HfSe2 (CdI2 type): finding the right share of Se replaced by Te for a target lattice parameter a

This search looks for the share of Se replaced by Te that brings the lattice parameter a of HfSe2 (CdI2 type) to 3.87 Å (tolerance 0.01 Å). Calculations use r2SCAN+D3(BJ) in the unnamed code. The available settings are limited to 0, 25, 50, 75 and 100 %, and the answer must be sought among these.

We started at 0 % and got 3.75 Å. Since the first run already used an extreme setting and its value was too low, the search can only move one way. 50 % is next and gives 3.87 Å. Close enough to 3.87 Å, so we're done.